# Finding the shear strain between [110] and [001] that gives Ti4PdPt3Sn4 (P-43m) a target mean nearest-neighbour distance

The question here is at which shear strain between [110] and [001] the mean nearest-neighbour distance of Ti4PdPt3Sn4 (P-43m) reaches 2.635 Å, within 0.002 Å, and we answer it with PET-MAD-S 1.6 calculations in UPET. The settings open to us are 0, +2.25, +4.5 and +6.75 %, and no runs are possible in between.

The search begins at 0 %, where the value is 2.667 Å. The first run used the setting at the very end of the range, and its result came out too high. That leaves only the settings on one side of it, so the next run used +2.25 %, which gave 2.653 Å. From a straight line through the previous two points, the target should lie at roughly +5.1 %. Running at the nearest setting, +4.5 %, gives 2.636 Å. This lies within the tolerance of the target, so the search ends here, after three runs.